The task is to find the share of Se replaced by S that brings the effective hole mass of GeSnSe4 (single layer) to 0.319 mₑ, within 0.007 mₑ. Each run is a calculation with PBE+D3(BJ) in PySCF. A prior relaxation with PBEsol provided the crystal structures. Runs are possible at 25, 62.5, 87.5 and 100 %, and at no other setting.

A first calculation at 100 % yields 0.455 mₑ.

The value from the first run is too high. That run used the outermost setting, so nothing lies further in that direction. We therefore turn to 87.5 %, and obtain 0.404 mₑ.

On a linear estimate, the target lies at about 67 %. The nearest setting we can use is 62.5 %. There the value is 0.356 mₑ.

A straight line through the two latest results suggests about 43 %. Since 25 % is the nearest setting, we run there. It gives 0.323 mₑ.

This lies within the tolerance of the target, so the search ends.